For MgZnCdO3 (Cmc2_1), we look for the share of O replaced by S at which the lattice parameter c equals 5.294 Å within 0.060 Å. Each run uses PBE in VASP 6.6.1. Our calculations admit no settings other than 0, 16.7, 66.7, 83.3 and 100 %.

At 66.7 %, the starting point, the calculation yields 5.917 Å. Too high a value and only one run leave the direction open. A second calculation at 16.7 % returns 5.642 Å. The last change points the right way without reaching the target, so we push on to 0 %. There we find 5.312 Å. Here the result reaches the target of 5.294 Å within the tolerance, and the search ends.